Crystals of three elements: screening for a given effective electron mass

Among 15 crystals of three elements, I wanted one with an effective electron mass of 1.044 mₑ, to within 0.030 mₑ. The effective electron mass was calculated with r2SCAN in VASP 6.6.1 for one candidate at a time. From earlier calculations I have the band gap for every candidate:

\begin{tabular}{lrr}
\hline
candidate & structure & band gap (eV) \\
\hline
ScIn5N6 & P31m & 0.992 \\
B5As4P & R3m & 1.291 \\
K3InCl6 & Fm-3m & 4.396 \\
CaZnO2 & P-6m2 & 1.254 \\
Na2Zn2O3 & P2\_1/c & 1.570 \\
LuBO3 & R-3c & 5.716 \\
InBO3 & R-3c & 3.572 \\
ZnGe2O5 & P-1 & 2.762 \\
Cd2AsP3 & C2 & 0.912 \\
Ca3V2O8 & C2/m & 3.852 \\
Si9Ge2Sn & Cm & 0.510 \\
HfTiO4 & Pmmn & 2.701 \\
NbBiO4 & Cmmm & 1.676 \\
CsCdP & P4/nmm & 0.685 \\
NaCuO & I4/mmm & 1.678 \\
\hline
\end{tabular}

For crystals of three elements, earlier results point to a pattern: a larger band gap usually comes with a larger effective electron mass. That is what I went by here.

1. The search starts at ScIn5N6, whose effective electron mass is 0.151 mₑ.
2. Since the result is below the target, I picked Ca3V2O8, with a larger band gap of 3.852 eV. Its result is 2.115 mₑ.
3. From a linear estimate over the last two runs, the band gap should be about 2.292 eV. The closest remaining candidate is HfTiO4 at 2.701 eV, which gives 1.044 mₑ.

This is the crystal I was looking for, so the search ends here.